### Adjusting the pressure until YSc6InN8 (C2/m) has the wanted lattice parameter c

For YSc6InN8 (C2/m), I look for the pressure at which the lattice parameter c comes to 9.0800 Å, within 0.0080 Å, using PBEsol in SIESTA 5.4.2. Keep in mind that the setup allows 0, 3, 6, 9 and 12 GPa and nothing else.

The first result, at 9 GPa, is 8.9598 Å.

So far the value comes out too low. I choose 6 GPa next because pressure usually shortens the lattice parameters, and it gives 8.9966 Å.

Drawing a straight line through the last two results, I expect the target near -0.8 GPa. I run the nearest available setting, 0 GPa, and get 9.0803 Å.

That is within the tolerance, and the search stops here.